Calculations with revPBE (GPAW) are used to find the biaxial strain in its plane that brings the band gap of P (single layer) to 1.01 eV, within 0.01 eV. Calculations are available only at the following settings: -1.6, -0.8, 0, +0.8 and +1.6 %.

The first setting, +1.6 %, yields 1.15 eV. An extreme setting was tried first. Its result was too high, which leaves only the settings on one side of it. Of these, 0 % is run next and gives 1.01 eV. This lies within the tolerance, and the search ends.